# Screening crystals of three elements by shear modulus

Which of 12 crystals of three elements has a shear modulus of 18.05 GPa, within 2.00 GPa? The shear modulus is calculated with SevenNet-l3i5 in SevenNet for one candidate at a time.

For each candidate the volume per atom is already known from earlier work of this kind and appears in the table that follows.

```
candidate     structure  volume per atom (Å³)
YTi3N             Pm-3m                  16.4
MgPtSb     half-Heusler                  21.4
Au2PdPt12          C2/m                  16.0
NaLiS2         P6_3/mmc                  19.5
CdCoSb4          P2_1/c                  24.4
HfCd2O4            Pbam                  13.4
LaScIn6          P4/mmm                  25.3
FeCoB2            I-4m2                   8.0
In5SbAs4             Cm                  30.9
CuSi2P3            Imm2                  17.8
TiNb5N6           P-3m1                  10.8
HfTa2Ge6           C222                  16.9
```

Since earlier results for crystals of three elements mostly pair a larger volume per atom with a lower shear modulus, the candidates are chosen accordingly. The search starts with HfTa2Ge6, which gives 72.24 GPa. This is too high, so a crystal with a larger volume per atom comes next: In5SbAs4, with a volume per atom of 30.9 Å³. It gives 18.94 GPa. The result agrees with 18.05 GPa within the tolerance, which identifies this crystal as the one sought.